We searched 9 crystals of space group Pmmm for one with a density of states near the Fermi level of 0.39 states/eV per atom, within 0.01 states/eV per atom, computing the density of states near the Fermi level of each candidate in turn with r2SCAN in VASP. The geometries used here come from earlier relaxations with LDA.

The table gives the known mean atomic mass of every candidate.

| candidate | mean atomic mass (u) |
|---|---|
| LiCdAu2Pt4 | 161.70 |
| LiAlPbAs2 | 78.19 |
| LiAlPbP2 | 60.61 |
| LiAlPbBi2 | 131.82 |
| VMn2AuO4 | 52.72 |
| Pd3PbS4 | 81.84 |
| Sc2ZrAs2Se2 | 69.85 |
| Pt3PbS4 | 115.09 |
| TiMn2AuO4 | 52.34 |

Earlier results for crystals of space group Pmmm show that those with a higher mean atomic mass mostly have a higher density of states near the Fermi level, which guides the choice among these candidates. The search began with TiMn2AuO4, with a result of 0.21 states/eV per atom. The value is below the target, and the next candidate therefore has a higher mean atomic mass. For LiAlPbBi2, with 131.82 u, the result is 0.50 states/eV per atom. Since the result is too high, we chose Pd3PbS4, whose mean atomic mass is lower at 81.84 u, and obtained 0.30 states/eV per atom. The last two results, taken on a straight line, call for a mean atomic mass near 104.33 u, and the best match remaining, Pt3PbS4 with 115.09 u, gives 0.39 states/eV per atom. This lies within the tolerance around the target of 0.39 states/eV per atom, so this crystal is the one sought, found after four runs.